# Identification of a crystal of prescribed density among crystals of space group P6/mmm that contain oxygen

The task is to find, among 10 crystals of space group P6/mmm that contain oxygen, one whose density equals 4.281 g/cm³ within 0.200 g/cm³. Each candidate is calculated in turn with VASP at the PBE level.

For each candidate, the mean atomic mass is available in advance, as shown below.

```
candidate  mean atomic mass (u)
ZrPbO4                    60.40
ScNb2O3                   46.46
CaNb2O5                   38.24
Zn3O4                     37.16
BiSb4O                   118.67
Si2As2O                   44.40
Ga4O                      58.98
ZnSb2O                    81.22
Zn2SbO3                   50.09
Ca5O                      36.06
```

In earlier results for crystals of space group P6/mmm that contain oxygen, the mean atomic mass and the density mostly rise together: a higher mean atomic mass is accompanied by a higher density. The choice of candidates follows this trend.

The first candidate is Zn2SbO3, and its density comes out as 6.632 g/cm³. As the value lies above the target, Ca5O is selected, having a lower mean atomic mass of 36.06 u. It gives 1.439 g/cm³. A straight line through the last two results puts the target at a mean atomic mass of about 43.74 u. Of the candidates left, Si2As2O comes nearest, at 44.40 u. It gives 4.332 g/cm³. The crystal looked for is thus identified, its result matching the target of 4.281 g/cm³.